Among 13 crystals that contain oxygen, a crystal is sought whose density is 4.55 g/cm³ ± 0.20 g/cm³. Candidates are calculated one by one with vdW-DF-cx in SIESTA.

The following table gives the known mean atomic mass of all candidates.

| candidate | structure | mean atomic mass (u) |
|---|---|---|
| BaCaSn2O6 | P4mm | 51.1 |
| TiTaPb2O6 | P4/mmm | 73.9 |
| AlAuO2 | P4/mmm | 64.0 |
| ZnIn2O4 | spinel | 51.3 |
| KLiNb2O6 | R3 | 32.8 |
| La2ScAlO6 | R-3 | 44.6 |
| InBrO | Pmmn | 70.2 |
| K2PbO3 | Cmc2_1 | 55.6 |
| BaSr2CdFe2O6 | Cm | 52.7 |
| In3Cu5O4 | C2/m | 60.5 |
| AlGaO3 | R32 | 28.9 |
| LiNbO3 | R3c | 29.6 |
| ZrO2 | I4_1/amd | 41.1 |

For crystals that contain oxygen, earlier results indicate that the density is mostly higher where the mean atomic mass is higher. The search uses this as a guide. Calculation begins with ZrO2, which gives 4.76 g/cm³. The value is above the target, which calls for a lower mean atomic mass. KLiNb2O6, at 32.8 u, gives 4.42 g/cm³. The tolerance is met, and this crystal is the one looked for. The search took two runs.